**Selection from crystals that contain platinum by bulk modulus**

Among 9 crystals that contain platinum, a crystal with a bulk modulus of 220 GPa, within 3 GPa, is sought. Each candidate is calculated in turn with MACE-MPA-0 using MACE. Earlier calculations give the following values of formation energy for the candidates.

```
candidate           formation energy (eV/atom)
Fe2Ni4PdPt (Pm)                        −0.1048
Co2Ni5Pt (Cmmm)                        −0.0130
Fe2Ni3Pt2 (I4/mmm)                     −0.0629
Fe3Co2Pt (P-3m1)                       −0.0552
Fe2Pd3Pt2 (I4/mmm)                     −0.1006
Zn3Pt (P-6m2)                          −0.2124
FeNi2Pt (Pmmm)                         −0.1001
PdPtRu2Si4 (Pm)                        −0.6526
Pd3PtSi2Ge2 (Pm)                       −0.5223
```

Earlier results for crystals that contain platinum show that a higher formation energy mostly comes with a higher bulk modulus. This trend guides the choice of candidates.

First, FeNi2Pt is calculated. Its bulk modulus is 198 GPa.

This is below the target, so the next candidate has a higher formation energy: Co2Ni5Pt, with a formation energy of −0.0130 eV/atom. It gives 220 GPa.

This crystal therefore meets the criterion, and the search stops after two runs.